Screening of crystals of space group R3 for a specified band gap

This memo sets out a search among 10 crystals of space group R3 for a band gap of 3.5 eV within 0.2 eV, calculating one candidate at a time with revTPSS in VASP. Relaxed structures from PBEsol served as the starting point for these calculations.

The mean atomic mass of each candidate is already known and is listed below.

| candidate | mean atomic mass (u) |
|---|---|
| AlGa2InO6 | 37.72 |
| Li2TaAsO6 | 36.57 |
| Co4Si3Ge | 49.08 |
| TiFe2BiO6 | 46.45 |
| Al3GaO6 | 24.67 |
| ScAl2InO6 | 30.97 |
| AlGa2InSe6 | 75.51 |
| YSc2AlO6 | 30.18 |
| AlGaIn2Se6 | 80.02 |
| AlGa2InS6 | 47.36 |

The selection draws on earlier results for crystals of space group R3, in which a higher mean atomic mass has mostly been accompanied by a smaller band gap.

First candidate: AlGaIn2Se6, giving a band gap of 0.0 eV. This is below the target, so a crystal with a lower mean atomic mass was chosen next: AlGa2InS6, whose mean atomic mass is 47.36 u. It gives 1.4 eV. The value falls short of the target. We therefore moved to YSc2AlO6, whose mean atomic mass is lower at 30.18 u, and obtained 4.6 eV. The straight line through the two latest results meets the target at a mean atomic mass of about 36.09 u. Among the remaining crystals Li2TaAsO6, with 36.57 u, is closest, and its result is 3.0 eV. Next comes ScAl2InO6, chosen for its lower mean atomic mass of 30.97 u because the last result was too low, and it yields 3.5 eV. This crystal fits the target, and the search stops here.